The pressure is sought at which VZn4N4 (P-43m) has a mean nearest-neighbour distance of 1.962 Å, within 0.002 Å, using calculations with PBEsol in VASP. No settings other than 0, 2.5, 5 and 10 GPa were accessible to the calculations.

The initial run at 0 GPa yields 1.994 Å. It is known that pressure usually brings the atoms closer together. As the current value is too high, the next run uses 5 GPa and gives 1.977 Å. A linear estimate from the last two runs puts the target near 9.4 GPa. The closest setting available is 10 GPa, which gives 1.962 Å. The search thus ends after three runs, the target of 1.962 Å being met within the tolerance.